Which crystal, of 9 crystals with the wurtzite structure, reaches a band gap of 2.3 eV, within 0.1 eV? Candidates are calculated singly with RPBE+D3 in GPAW 26.7.0.

Below is the volume per atom for each candidate, as found in earlier calculations.

```
candidate	volume per atom (Å³)
ZnS	19.6
InP	26.1
GaP	21.1
HgTe	36.2
CdTe	35.3
AlAs	23.2
ZnSe	22.9
GaAs	23.6
ZnO	12.5
```

Earlier results for crystals with the wurtzite structure show that those with a larger volume per atom mostly have a smaller band gap. This guides the choice of candidate. The first candidate is AlAs, with a band gap of 1.8 eV. Below the target. ZnS has a smaller volume per atom, 19.6 Å³, and gives 2.4 eV. A match. Search finished after two runs.